To locate the share of Si replaced by Sn giving a band gap of 2.418 eV (within 0.200 eV) for SiO2 (Fd-3m), a series of r2SCAN calculations was run in VASP 6.6.1. The grid of settings comprised 0, 25, 50, 75 and 100 % only.

The first run, at 0 %, gave 6.042 eV. Since the result from the extreme setting used first was too high, all remaining candidates lay on one side of it. The run with 25 % followed and yielded 4.300 eV.

From the last two points, a linear estimate put the target at roughly 52 %. The closest setting, 50 %, was used next and gave 3.744 eV. The change was in the right direction but insufficient. Continuing to 100 % gave 2.400 eV. This agreed with the target of 2.418 eV within the tolerance, and no more runs were needed after four runs.